**TiCo2Ni (P4/mmm): setting the Fermi velocity with the biaxial strain in the (100) plane**

The question here is at which biaxial strain in the (100) plane the Fermi velocity of TiCo2Ni (P4/mmm) reaches 2.42 ×10⁵ m/s, within 0.01 ×10⁵ m/s. We answer it with PBEsol calculations in VASP 6.6.1. The available settings are limited to -1.6, -0.8, 0, +0.8 and +1.6 %.

At +1.6 %, the first calculation yields 2.44 ×10⁵ m/s. The first run already used a setting at one end of the range, and its result came out too high. That leaves only the settings on one side, so the next run uses 0 %, which gives 2.38 ×10⁵ m/s. From a straight line through the previous two runs, the estimate is about +1.07 %. The next run is at +0.8 %, as near to it as we can get, giving 2.42 ×10⁵ m/s. The result falls within the tolerance, so the search is finished after three runs.